To determine at which thickness of a film with (110) faces the mean nearest-neighbour distance of AlAgTe2 (I-42d) comes to 2.6305 Å (within 0.0010 Å), we performed a series of PET-MAD-S 1.6+D3(BJ) calculations with UPET 0.3.1. Runs can be carried out only at 6.6, 8.8, 11 and 13.2 Å, with no intermediate settings.

The first run, at 8.8 Å, gives 2.6192 Å. As the value falls short of the target and one run alone gives no indication of direction, we tried 11 Å next and obtained 2.6240 Å.

Moving in the same direction to 13.2 Å, since the last step had not gone far enough, we find 2.6303 Å. This agrees with the target of 2.6305 Å within the tolerance, and the search therefore ends here.

Each of the runs mentioned above appears in the table below, which preserves the order of execution.

| thickness (Å) | mean nearest-neighbour distance (Å) |
|---|---|
| 8.8 | 2.6192 |
| 11 | 2.6240 |
| 13.2 | 2.6303 |